Fermi velocity of TiN (rock salt) as a function of strain along [001] under uniaxial stress

For TiN (rock salt), we look for the strain along [001] under uniaxial stress that brings the Fermi velocity to 7.258 ×10⁵ m/s, to within 0.008 ×10⁵ m/s, using PBEsol calculations in Quantum ESPRESSO 7.5. For this, the options are -0.8, 0, +0.8 and +1.6 %, with nothing outside that list.

First up is 0 %, giving 7.371 ×10⁵ m/s. The value is too high so far. One run is not enough to tell which direction helps, so we try +1.6 % next, which gives 7.254 ×10⁵ m/s.

That is within tolerance of the target, so the search stops here after two runs. For exactly 7.258 ×10⁵ m/s, interpolating between the runs gives a setting of about +1.545 %.